### A search of crystals of space group P2/m for a prescribed Young's modulus

Calculations with PET-OMat-S in UPET are used to find, among 14 crystals of space group P2/m, one with a Young's modulus of 273.0 GPa within 8.0 GPa. Each calculation treats a single candidate.

Values of the volume per atom are available for every candidate from prior calculations. They are given in the table.

```
candidate	volume per atom (Å³)
Mn2FeNi	11.112
FeReS4	15.041
Zr2TiCrN4	10.699
Co5NiCu2	11.079
Mn3Ni2Pd	13.341
Fe2Ni8PdPt	11.808
Fe5Ni3Pt2	12.418
Co3Ni4Pt	11.486
LaVMo2	20.104
HfTiNbRuN4	10.616
CoPtRu2Si8	14.966
CoPd2Pt	14.455
BaCaMg4P4	23.734
NbCrMo2N4	9.910
```

Earlier results for crystals of space group P2/m show that those with a larger volume per atom mostly have a lower Young's modulus. This guides the choice of the next candidate.

The search begins with CoPtRu2Si8. Its Young's modulus is 104.5 GPa. Too low a result calls for a smaller volume per atom. The candidate NbCrMo2N4, at 9.910 Å³, gives 473.8 GPa. Joining the two most recent results by a straight line indicates a volume per atom of about 12.659 Å³. Among those left, Fe5Ni3Pt2 (12.418 Å³) lies nearest and gives 217.8 GPa. A linear estimate from the last two results puts the target near a volume per atom of 11.877 Å³. The closest remaining candidate is Fe2Ni8PdPt, with 11.808 Å³, which yields 212.8 GPa. Against the expected tendency, Fe2Ni8PdPt lies further from the target than the previous candidate. The volume per atom is thus not the only factor, and the search goes on. Since the value is too low, the search moves to a smaller volume per atom and takes HfTiNbRuN4 (10.616 Å³), which yields 270.8 GPa. The crystal thus meets the target of 273.0 GPa, and no further candidate is examined.